We want the strain along [110] under uniaxial stress at which the Fermi velocity of NiSi2 (fluorite) comes to 6.69 ×10⁵ m/s, give or take 0.01 ×10⁵ m/s. Calculations with r2SCAN in GPAW should tell us. All structures used here come from an earlier relaxation with PBE. We can run the calculations at -2.25, -1.5, -0.75 and 0 % and at no other settings.

The first run, at 0 %, gives 6.84 ×10⁵ m/s. Run one was already at the end of the range, and the value was too high. That leaves one direction to go, so the next run used -0.75 %. Result: 6.76 ×10⁵ m/s. From the last two runs, a linear estimate lands at about -1.41 %. The closest setting we can use is -1.5 %. Result: 6.69 ×10⁵ m/s. Good enough: it is inside the tolerance band around 6.69 ×10⁵ m/s, so no further runs are needed.